The goal is the biaxial strain in the (001) plane at which TiRh (P4/mmm) has a Fermi velocity of 3.81 ×10⁵ m/s, to within 0.02 ×10⁵ m/s. Runs use PBEsol in VASP 6.6.1. Settings available for runs: -2, -1, 0, +1 and +2 %. Intermediate values are not covered.

We start at 0 % and obtain 3.66 ×10⁵ m/s.

This falls short of the target. A run at -2 % is needed to see which way to go, and it yields 3.88 ×10⁵ m/s.

A linear estimate from the last two points puts the target near -1.4 %. We run at -1 %, the closest setting, and get 3.76 ×10⁵ m/s.

Between -2 % and -1 % there is no further setting, and the target 3.81 ×10⁵ m/s lies between their results. Neither is within the tolerance. The closest result is 3.76 ×10⁵ m/s, from -1 %. Interpolating linearly, the target would be met at about -1.4 %.